Which of these 11 crystals that contain magnesium has an isotopically pure lattice thermal conductivity at 300 K of 2.2 W/(m K), within 0.4 W/(m K)? To find out, we calculate the isotopically pure lattice thermal conductivity at 300 K candidate by candidate, with r2SCAN in VASP. The table below lists the mean atomic mass of each candidate, which is already known.

```
candidate,mean atomic mass (u)
CaMg2AsP (P3m1),39
Mg3Zn2O5 (Immm),28
MgAl2Se4 (I-42m),56
KMgSb (P4/nmm),62
MgZn2Se2S (Imm2),58
MgCdSe2 (P-4m2),74
SrMg2AsP (P3m1),48
MgHgTe2 (P3m1),120
MgTiO3 (R3c),24
MgZn2TeSe2 (P3m1),73
BaMg2AsP (P3m1),58
```

To choose among the candidates, we use a trend seen in earlier results for crystals that contain magnesium: those with a higher mean atomic mass mostly show a lower isotopically pure lattice thermal conductivity at 300 K.

For KMgSb, the first crystal we calculate, the isotopically pure lattice thermal conductivity at 300 K is 3.9 W/(m K). The result is above the target. We therefore choose a candidate with a higher mean atomic mass, namely MgZn2TeSe2 at 73 u, and obtain 8.5 W/(m K). Against our rule of thumb, MgZn2TeSe2 takes us away from the target. Other factors besides the mean atomic mass must matter, and we proceed with the search. Since the value is too high, the next candidate should have a higher mean atomic mass. We take MgHgTe2, with 120 u, which gives 2.1 W/(m K). That matches the target of 2.2 W/(m K), so this is the crystal we wanted, and the search is complete after three runs.